For BaSi2 (P-3m1), the question is which pressure gives a lattice parameter a of 3.970 Å, to within 0.003 Å. It is answered with PET-OMAD-S calculations in UPET. Runs can be performed only at 0, 1, 2 and 4 GPa.

At 0 GPa, the first result is 4.037 Å. So far the value is too high. It is known that pressure usually shortens the lattice parameters. Accordingly, 2 GPa is tried next and gives 4.003 Å. From the last two runs, a linear estimate places the target at roughly 3.9 GPa. The run at 4 GPa, the nearest setting, yields 3.971 Å. The result is close enough to the target, and no further runs are needed.